## Selecting one of the crystals of space group Amm2 that contain platinum by maximum atomic spin moment

I looked among 13 crystals of space group Amm2 that contain platinum for a maximum atomic spin moment of 3.411 μB, within 0.100 μB. The maximum atomic spin moment was calculated for one candidate after another, with PBE in VASP. Values of the mean nearest-neighbour distance from earlier calculations are available for all candidates. They are listed here.

```
candidate     mean nearest-neighbour distance (Å)
Al5CoPt3Ru                                 2.5816
MnFeNiPdPt4                                2.6691
Fe2Co2NiPt                                 2.4550
Mn2Fe3Ni3Pt4                               2.6234
MnFeCoPt                                   2.5259
MnFeNi2PdPt3                               2.6690
FePtB2                                     2.0268
Al5CoNiPt2Ru                               2.5479
Al4Co2NiPt                                 2.5070
MnFeNi5Pt                                  2.5066
MnFePdPt5                                  2.7505
Fe3NiPdPt                                  2.5776
Al5CoNi2PtRu                               2.5187
```

I relied on a trend seen in earlier results for crystals of space group Amm2 that contain platinum: where the mean nearest-neighbour distance is larger, the maximum atomic spin moment is mostly larger as well.

A first run for Al5CoNi2PtRu gives 0.750 μB. That is too low, so I turned next to a crystal with a larger mean nearest-neighbour distance: MnFePdPt5, whose mean nearest-neighbour distance is 2.7505 Å. It gives 3.805 μB. A straight line through the last two results puts the target at a mean nearest-neighbour distance of about 2.7206 Å. Of the remaining candidates, MnFeNiPdPt4 comes closest (2.6691 Å), and it gives 3.740 μB. Since the result is too high, the next candidate has a smaller mean nearest-neighbour distance. I chose Mn2Fe3Ni3Pt4 (2.6234 Å), which gives 3.349 μB. This is the crystal sought, with a value that matches 3.411 μB within the tolerance.